The task is to find the pressure at which ZnF2 (rutile) has a lattice parameter c of 3.1158 Å. A result within 0.0020 Å counts. We use PBEsol in GPAW. The answer must come from the settings we can actually run. Those are 0, 3, 6, 9 and 12 GPa, and only those.

We start at 6 GPa. The result is 3.1039 Å. So far the value is too low. Since pressure usually shortens the lattice parameters, the search moves to 0 GPa. That run gives 3.1289 Å. A linear estimate from the last two runs puts the target near 3.1 GPa. We take the closest setting we have, 3 GPa. The result is 3.1165 Å. That meets the tolerance. No further runs are needed.